### Biaxial strain in the (11-20) plane required for a target in-plane stress in AlGaInN3 (P3m1)

Calculations with PBE in VASP were used to find the biaxial strain in the (11-20) plane at which the in-plane stress of AlGaInN3 (P3m1) came to −3.766 GPa, to within 0.700 GPa. Runs were available for -1.5, -0.75, +0.75 and +1.5 %, and only for these.

At −1.5 %, the starting point, the result was −7.100 GPa. The value so far was too low. Because more stretching needs more tensile stress, the next run used −0.75 %, which gave −3.454 GPa. Since this met the target within the tolerance, the search was complete after two runs.